We want a crystal with a formation energy of -1.350 eV/atom, give or take 0.070 eV/atom, from a set of 12 crystals that contain cadmium. Each candidate gets its own PBE calculation in the unnamed code. For reference, the table below gives the volume per atom of the candidates, taken from earlier calculations.

\begin{tabular}{lr}
\hline
candidate & volume per atom (Å³) \\
\hline
CrCd2FePt2 (R3m) & 20.007 \\
Mg2ZnCdO4 (R3m) & 10.714 \\
ZnCdP4 (F222) & 20.865 \\
Hf4CdPt (C2/m) & 20.715 \\
Zn3Cd8HgSe10S2 (P1) & 27.547 \\
CdSO4 (Pmn2\_1) & 13.060 \\
CdPb4Te2Se3 (Cm) & 30.673 \\
Li4CdP2 (R-3m) & 19.187 \\
CdNi3Ge4O8 (Pm) & 14.292 \\
TiCd2O4 (Pbam) & 12.339 \\
MgCd2GeO4 (P3m1) & 15.191 \\
CdCuSn2O6 (R3) & 12.583 \\
\hline
\end{tabular}

We can use a trend seen before in crystals that contain cadmium: a larger volume per atom mostly comes with a higher formation energy. It points to the next candidate.

Candidate one is Hf4CdPt, which gives -0.384 eV/atom. The result is too high. We move to Mg2ZnCdO4, whose volume per atom is smaller at 10.714 Å³, and get -1.876 eV/atom. Drawing a straight line through the last two results, the target should lie near a volume per atom of 14.240 Å³. The closest remaining candidate is CdNi3Ge4O8 (14.292 Å³), which gave -0.779 eV/atom. By a linear estimate, the target needs a volume per atom of about 12.430 Å³. Among the remaining crystals, TiCd2O4 is closest at 12.339 Å³. Its result is -1.851 eV/atom. The linear estimate is a volume per atom of about 13.252 Å³. CdSO4, whose volume per atom is 13.060 Å³, comes nearest and gives -1.338 eV/atom. This is the one. No further candidates are needed.